Which of 8 crystals of space group P-3m1 has a Fermi velocity of 9.292 ×10⁵ m/s, within 0.300 ×10⁵ m/s? The Fermi velocity is calculated with PBEsol in FLEUR MaX-R8.1, one candidate at a time. The crystal structures were relaxed beforehand with LDA.

The candidates are listed below together with their known mean atomic mass.

<table>
<tr><th>candidate</th><th>mean atomic mass (u)</th></tr>
<tr><td>AuPdSn2</td><td>135</td></tr>
<tr><td>Pd3Ir</td><td>128</td></tr>
<tr><td>InAuSn2</td><td>137</td></tr>
<tr><td>HfMoN2</td><td>76</td></tr>
<tr><td>AgAuSn2</td><td>136</td></tr>
<tr><td>TiMoN2</td><td>43</td></tr>
<tr><td>CuPtSn2</td><td>124</td></tr>
<tr><td>TaMoN2</td><td>76</td></tr>
</table>

Earlier results for crystals of space group P-3m1 show that a higher mean atomic mass mostly goes with a higher Fermi velocity. This is used to guide the choice of candidates.

Starting with Pd3Ir, the result is 2.532 ×10⁵ m/s. The value falls short of the target. Next, InAuSn2 is chosen for its higher mean atomic mass (137 u), and 9.368 ×10⁵ m/s is obtained. This is the crystal that was sought, and the search ends after two runs.